This section determines, by PET-MAD-S 1.6 calculations in UPET 0.3.1, the share of Ca replaced by Mg for which the mean nearest-neighbour distance of CaF2 (fluorite) is 2.31 Å, within 0.02 Å. Results may be obtained at 0, 25, 50, 75 and 100 %, but not at intermediate or other settings.

A first calculation at 100 % gives a value of 2.13 Å.

The value from the first run was too low, and that run already used an extreme setting. So the search can only go one way. 50 % comes next and gives 2.21 Å.

The previous step fell short of the target in the correct direction. A run further on, at 25 %, yields 2.25 Å.

The last step went the right way but not far enough, so the next run is made further on, at 0 %. It gives 2.36 Å.

The search ended without a matching setting. The results for 0 % and 25 %, adjacent among the available settings, bracket the target of 2.31 Å, yet both lie outside the tolerance. The nearest result, 2.36 Å, belongs to 0 %, and a straight line between the two results reaches the target at approximately 11 %.